Which of 10 crystals that contain lithium has a minimum direct gap of 1.9 eV, within 0.2 eV? The minimum direct gap is calculated for one candidate at a time, with WC in FLEUR. Before these calculations, the crystal structures had been relaxed with another method, r2SCAN.

Each candidate comes with a known mean atomic mass:

```json
[
  {"candidate": "LiSbO3 (R-3)", "mean atomic mass (u)": 35},
  {"candidate": "LiAlS2 (P6_3/mmc)", "mean atomic mass (u)": 25},
  {"candidate": "LiTaCu2Se4 (P-42m)", "mean atomic mass (u)": 79},
  {"candidate": "Li2O (antifluorite)", "mean atomic mass (u)": 10},
  {"candidate": "Li3BrO (Pm-3m)", "mean atomic mass (u)": 23},
  {"candidate": "LiRhO2 (R-3m)", "mean atomic mass (u)": 35},
  {"candidate": "K3LiO2 (Pn-3m)", "mean atomic mass (u)": 26},
  {"candidate": "LiI (wurtzite)", "mean atomic mass (u)": 67},
  {"candidate": "Li2HgI4 (I-4)", "mean atomic mass (u)": 103},
  {"candidate": "LiCl (rock salt)", "mean atomic mass (u)": 21}
]
```

A rule from earlier results applies to crystals that contain lithium. Those with a higher mean atomic mass mostly have a smaller minimum direct gap. So the mean atomic mass guides the choice.

The first candidate is Li2O. Its minimum direct gap comes out at 5.4 eV.

Above target, so the search turns to a higher mean atomic mass. LiI has 67 u and gives 4.3 eV.

The value is above the target. Next is Li2HgI4, with a higher mean atomic mass of 103 u. It gives 2.0 eV.

The result matches 1.9 eV within the tolerance. The search among the crystals stops here.